At which pressure does the volume per atom of SrIBr (P4/nmm) come to 37.030 Å³, give or take 0.100 Å³? We answer this with PET-OMat-S runs in UPET 0.3.1. The available settings are limited to 0, 0.5, 1 and 1.5 GPa, and the answer must be sought among these.

We started at 0 GPa and got 39.203 Å³. 0.5 GPa is the next setting to try, since the current value is too high and pressure lowers the volume per atom. It comes out at 38.434 Å³. Drawing a straight line through the last two points puts the target near 1.41 GPa. So next is 1.5 GPa: 37.093 Å³. That is within the tolerance, so the search stops here after three runs.